### Finding the biaxial strain in the (001) plane that gives CdHg4Te5 (I-4m2) a set mean nearest-neighbour distance

We calculate the mean nearest-neighbour distance of CdHg4Te5 (I-4m2) with PBEsol in VASP at several values of the biaxial strain in the (001) plane until it equals 2.8096 Å within 0.0010 Å. Runs are possible only at -3.6, -2.4, -1.2 and 0 %.

At 0 %: 2.8194 Å. So far the value is too high, and stretching a crystal usually moves its atoms apart. This points to −2.4 %, giving 2.8060 Å. A linear estimate puts the target at about −1.8 %, so −1.2 % is next and gives 2.8127 Å. Neither −2.4 % nor −1.2 %, adjacent settings whose results straddle 2.8096 Å, is within the tolerance. The nearer result is that of −1.2 %, 2.8127 Å, and interpolating between the two gives roughly −1.8 %.